## Reaching a chosen density in Ge2Bi2Te5 (Cm) by adjusting biaxial strain in the (100) plane

We want to find the biaxial strain in the (100) plane at which Ge2Bi2Te5 (Cm) attains a density of 6.712 g/cm³, to within 0.010 g/cm³. This is done with a series of calculations using r2SCAN in VASP. The calculations, however, can only be carried out at -0.8, 0, +0.8 and +1.6 %, and at no other settings.

The search opens with a run at 0 %, and the result is 6.630 g/cm³. The result up to this point is too low. It is known that stretching a crystal usually lowers its density, so the setting has to be shifted accordingly, and with -0.8 % the calculation gives 6.706 g/cm³. The result is close enough to the target value of 6.712 g/cm³ to fall within the tolerance, and the search is complete after two runs.